**Selecting one of the crystals of space group I4_1/amd by its maximum zone-centre phonon frequency without LO shift**

The task is to find, among 15 crystals of space group I4_1/amd, one with a maximum zone-centre phonon frequency without LO shift of 645 cm⁻¹ ± 30 cm⁻¹. Candidates are calculated one by one with SevenNet-l3i5 in SevenNet.

Earlier calculations provide the volume per atom of every candidate. The table shows them.

| candidate | volume per atom (Å³) |
|---|---|
| BiNO4 | 12.74 |
| TaBO4 | 9.07 |
| HfSe2 | 26.93 |
| V2N | 10.49 |
| ZnCuO2 | 9.83 |
| Sn | 28.36 |
| NbBO4 | 9.23 |
| Cu2SiO4 | 11.09 |
| Cu2PbO2 | 15.68 |
| HfSiO4 | 10.98 |
| LiInS2 | 19.36 |
| HfO2 | 14.16 |
| HfS2 | 23.96 |
| YInN2 | 14.01 |
| CeNO4 | 11.99 |

Earlier results on crystals of space group I4_1/amd give a trend. Where the volume per atom is larger, the maximum zone-centre phonon frequency without LO shift is mostly lower. The choice of candidate follows it. YInN2 goes first and gives 489 cm⁻¹. The result lies below the target. Next is V2N, with a smaller volume per atom of 10.49 Å³. It gives 634 cm⁻¹. This is the crystal that was sought. The search ends.